## Search of crystals of space group P31m that contain selenium by lattice parameter a

Task: among 11 crystals of space group P31m that contain selenium, find one with a lattice parameter a of 7.307 Å, within 0.020 Å. Each candidate is calculated in turn with PET-MAD-S 1.6 in UPET 0.3.1.

For every candidate, the mean atomic mass is already available:

```
candidate       mean atomic mass (u)
Zn6Te3Se2S                        80
Mg3Zn5CdSe9                       68
Mg3Cd3Te2SeS3                     70
Mg3SeS2                           36
Mg6SeS5                           32
Mg3Zn6Cd3Se11S                    71
Zn3Hg3Te5Se                      126
Ga2InCu3Se3S3                     65
Zn3Hg3TeSe5                      110
Mg3Cd3TeSe2S3                     66
Zn5CdTe3Se3                       88
```

We choose by mean atomic mass. For crystals of space group P31m that contain selenium, a higher mean atomic mass has mostly gone with a larger lattice parameter a.

1. The first candidate is Mg3SeS2. Its lattice parameter a comes out as 7.092 Å.
2. Too low. Next is Ga2InCu3Se3S3, whose mean atomic mass is higher (65 u). The result is 6.789 Å.
3. The rule of thumb did not hold for Ga2InCu3Se3S3. Its result moved away from the target. The mean atomic mass is not all that counts. The search goes on. Since the value is too low, we pick Zn3Hg3Te5Se with its higher mean atomic mass (126 u) and obtain 7.633 Å.
4. Linear estimate for the mean atomic mass: about 102 u. Nearest remaining candidate: Zn3Hg3TeSe5, with 110 u. Result: 7.316 Å.

This crystal matches the target. The search ends.